Target: a density of 16.200 g/cm³ for NiPt (R-3m), within 0.010 g/cm³. Setting: strain along [0001] under uniaxial stress. Method: PBEsol in VASP. For this, the options are -1.2, 0, +1.2 and +2.4 %, with nothing outside that list.

First up is -1.2 %, giving 16.299 g/cm³.
+1.2 % comes next, because the value is too high and stretching a crystal usually lowers its density. This run gives 16.105 g/cm³.
By a linear estimate from the last two points, the target sits at about 0.0 %. The run at 0 %, the closest available, gives 16.205 g/cm³.
That falls within tolerance, which finishes the search in three runs.